Which of 11 crystals of space group I4/mcm has a minimum direct gap of 0.92 eV, within 0.06 eV? The minimum direct gap is calculated with GLLB-SC in GPAW 26.7.0, one candidate at a time. The crystal structures were relaxed beforehand with r2SCAN. The known mean atomic masses of the candidates are listed below.

| candidate | mean atomic mass (u) |
|---|---|
| TlS | 118.22 |
| InTlSe2 | 119.29 |
| InTlS2 | 95.83 |
| CdPbTe2 | 143.70 |
| KSn2Br5 | 84.50 |
| InTlTe2 | 143.60 |
| RbInTe2 | 113.87 |
| GaTlTe2 | 132.33 |
| NaInTe2 | 98.25 |
| KSn2I5 | 113.88 |
| GaTlS2 | 84.56 |

Earlier results for crystals of space group I4/mcm show that those with a higher mean atomic mass mostly have a smaller minimum direct gap, and this guides the choice. KSn2I5 comes first. Its minimum direct gap is 2.78 eV. That lies above the target. Choosing a higher mean atomic mass leads to CdPbTe2, at 143.70 u, which gives 0.93 eV. This crystal meets the target within the tolerance, which ends the search.